# Adjustment of pressure to obtain a prescribed change in volume per atom for CuPt (R-3m)

The target is a change in volume per atom of -1.39 % for CuPt (R-3m), with an accepted deviation of 0.20 %. The required pressure is found from a series of PBEsol calculations in VASP 6.6.1. Runs are restricted to the settings 3, 6, 9 and 12 GPa.

A first calculation at 9 GPa yields -3.52 %. The value obtained so far lies below the target. To determine the direction in which to proceed, a run at 6 GPa is added, and -2.43 % is obtained.

A straight line through the last two runs reaches the target at about 3.1 GPa. The nearest available setting, 3 GPa, is used next and gives -1.26 %. The target is thereby met within the tolerance, so no further runs are made.